# Which of the crystals of four elements meets the effective electron mass requirement

Which of 11 crystals of four elements has an effective electron mass of 0.93 mₑ, within 0.03 mₑ? To answer this, the effective electron mass is calculated with r2SCAN in VASP for one candidate after another. The table below lists the band gap of every candidate, taken from earlier calculations.

| candidate | structure | band gap (eV) |
|---|---|---|
| HfZn4SiO8 | I-4 | 3.02 |
| Zr2HfTiO8 | C222 | 3.43 |
| Sr2IBr2Cl | P3m1 | 3.57 |
| Sc2HfGeO7 | Cm | 5.00 |
| Ba4CaSn5O15 | P4/mmm | 1.62 |
| BaZrAl2O6 | P2_1/c | 4.62 |
| LuMgCuAs2 | P3m1 | 0.52 |
| ScGa2In3N6 | C2/m | 1.49 |
| Mg5PbTe2Se4 | Cm | 2.18 |
| K2AgSbS4 | Fddd | 1.94 |
| MgIn4CdS8 | F-43m | 2.09 |

The selection is guided by a trend seen in earlier results for crystals of four elements: a larger band gap mostly comes with a larger effective electron mass.

A first calculation for Sc2HfGeO7 gives an effective electron mass of 1.75 mₑ. This is too high, so the next candidate has a smaller band gap: HfZn4SiO8, whose band gap is 3.02 eV. It gives 0.36 mₑ. A straight line through the last two results puts the target at a band gap of about 3.83 eV. Of the candidates left, Sr2IBr2Cl comes nearest, at 3.57 eV, and it gives 0.45 mₑ. That is too low. A candidate with a larger band gap is needed, so BaZrAl2O6 (4.62 eV) comes next and gives 0.96 mₑ. This crystal meets the requirement, and the search ends here.